Selection among crystals that contain magnesium by bulk modulus

Which of 10 crystals that contain magnesium has a bulk modulus of 36.2 GPa, within 5.0 GPa? Candidates were calculated one after another with MACE-MPA-0 in MACE.

As a starting point, the following table gives the formation energy of each candidate from earlier calculations.

```
candidate       structure  formation energy (eV/atom)
Mg2Zn2GeSn3O12         R3                       -1.95
Mg2HgSeS2            P3m1                       -0.96
MgCu2Si          P6_3/mmc                       -0.04
KMgBO3           P6_3/mmc                       -2.50
MgZn4CdO6            P2/m                       -1.58
MgPbSeS              Pmm2                       -0.81
NaMg14Ta            P-6m2                        0.14
Mg4CdPdAs4             Pm                       -0.43
SrCa3Mg8             P3m1                       -0.11
CaMgHf2P4          P4/mmm                       -0.95
```

For crystals that contain magnesium, earlier results indicate that the bulk modulus is mostly lower where the formation energy is higher. This served as a guide in the search. We began with KMgBO3, whose bulk modulus comes out as 93.4 GPa. Being too high, the value calls for a higher formation energy. For MgZn4CdO6, with -1.58 eV/atom, the result is 157.1 GPa. Moving away from the target, the result of MgZn4CdO6 shows that the formation energy is not the only relevant factor. We continued with further candidates. With the value above the target, we turned to NaMg14Ta, whose formation energy is higher at 0.14 eV/atom, giving 38.6 GPa. With this result within the tolerance, the crystal meets the target of 36.2 GPa, and no further candidates were examined.